The question is which of 11 crystals that contain zirconium has a mean nearest-neighbour distance of 2.833 Å, within 0.010 Å. The mean nearest-neighbour distance is calculated for one candidate at a time with PBE in the unnamed plane-wave code. The candidates are listed below together with their mean atomic mass, which is known in advance.

| candidate | mean atomic mass (u) |
|---|---|
| Zr6MnTe2 (P-62m) | 95 |
| ZrHfC2 (R-3m) | 73 |
| ZrHfBe10 (P6/mmm) | 30 |
| ZrSi2Ge2SnN8 (Pm) | 37 |
| ZrAl4C4 (P-3m1) | 27 |
| ZrTiPb2O6 (I4mm) | 65 |
| ZrTiPb2O6 (P4/mmm) | 65 |
| ZrNbCrN3 (P3m1) | 46 |
| ZrTiCrN3 (I4mm) | 39 |
| ZrV2N3 (I4/mmm) | 39 |
| ZrHfTaN3 (P3m1) | 82 |

For crystals that contain zirconium, the mean nearest-neighbour distance is mostly larger where the mean atomic mass is higher, according to earlier results. This relation informs the selection.

The first candidate is ZrTiCrN3, with a calculated mean nearest-neighbour distance of 2.055 Å.

Because the result lies below the target, the choice falls on a crystal with a higher mean atomic mass, namely Zr6MnTe2 (95 u). The calculated value is 2.827 Å.

This crystal is therefore the one sought, and the search ends here.